**Finding the strain along [0001] under uniaxial stress that gives HfWN2 (P-6m2) a chosen volume per atom**

This search looks for the strain along [0001] under uniaxial stress that gives HfWN2 (P-6m2) a volume per atom of 10.85 Å³. The tolerance is 0.01 Å³. Each run uses PBE in ABINIT. Only -2.4, -1.6, -0.8 and 0 % can be used. Other settings are not available for runs.

A first calculation at 0 % gives 10.96 Å³. The value so far is too high. It is known that stretching a crystal usually gives it more volume. The next setting is therefore -1.6 %. It gives 10.88 Å³. The last two runs suggest, on a straight line, a setting of about -2.20 %. The nearest available one is -2.4 %. At -2.4 %, the value is 10.85 Å³. The target is met at -2.4 %, with 10.85 Å³. In all, three runs were made.

This table repeats each run described above. The rows keep the original order.

```
strain (%),volume per atom (Å³)
0,10.96
-1.6,10.88
-2.4,10.85
```